### Searching crystals of three elements for a chosen effective hole mass

We look for a crystal with an effective hole mass of 2.271 mₑ within 0.070 mₑ among 8 crystals of three elements. Each candidate gets its own PBE calculation in CP2K 2026.2. All structures were relaxed with PBEsol before these calculations. For each candidate, the table gives the minimum direct gap known from earlier calculations.

| candidate | structure | minimum direct gap (eV) |
|---|---|---|
| TiSnN2 | Ima2 | 1.2 |
| SiSn3O8 | C2/m | 1.2 |
| Ga3InP4 | R3m | 1.1 |
| Pb2TeO5 | C2/c | 2.2 |
| HfSiO4 | I4_1/amd | 5.8 |
| ZrCdO3 | R3c | 2.7 |
| Li2SnO2 | P-3m1 | 1.2 |
| ScHO2 | Pnma | 4.7 |

To choose candidates, we use a trend from earlier results: among crystals of three elements, a larger minimum direct gap mostly comes with a larger effective hole mass.

First we compute TiSnN2 and find an effective hole mass of 0.418 mₑ. Too low, so we turn to a larger minimum direct gap and pick HfSiO4 (5.8 eV). The result is 2.288 mₑ. With this the target 2.271 mₑ is reached, and this crystal is our answer. The search uses two runs.